Step by step: setting the in-plane stress of Nb3MoS8 (Cm) with the biaxial strain in the (100) plane

Our goal is an in-plane stress of 4.09 GPa for Nb3MoS8 (Cm), within 0.50 GPa, and the setting we can change is the biaxial strain in the (100) plane. We find it by running PBE+D3(BJ) calculations in GPAW. Before we look for an answer, keep in mind that calculations can only be run at a fixed set of settings, namely -2.4, -1.2, +1.2 and +2.4 %.

Our first calculation is at +1.2 %, and the result is 2.89 GPa. The value so far is too low. We know that more stretching needs more tensile stress, so the next setting should lie on the side this points to. We try +2.4 %, which gives 5.55 GPa. Between +1.2 % and +2.4 % there is no further setting to try, and the target of 4.09 GPa falls between their results. Since neither lies within the tolerance, no setting matches. Of the two, +1.2 % comes closest, giving 2.89 GPa. Joining the two results by a straight line, we would reach the target at about +1.7 %.